**Finding the thickness of a film with (10-11) faces that gives CaZn2Sb2 (P-3m1) a chosen minimum direct gap**

The aim is to find the thickness of a film with (10-11) faces at which the minimum direct gap of CaZn2Sb2 (P-3m1) reaches 0.74 eV, within 0.03 eV. Calculations with PBE in the unnamed code answer this. The available runs cover the settings 3.5, 6.9, 10.4 and 13.8 Å. No other setting can be run.

The first run, at 6.9 Å, gives 0.83 eV.

The value exceeds the target. A second setting, 10.4 Å, is tried to see how the result responds. It gives 0.73 eV. The result meets the target of 0.74 eV within the tolerance. No further run is needed, and the search ends after two runs.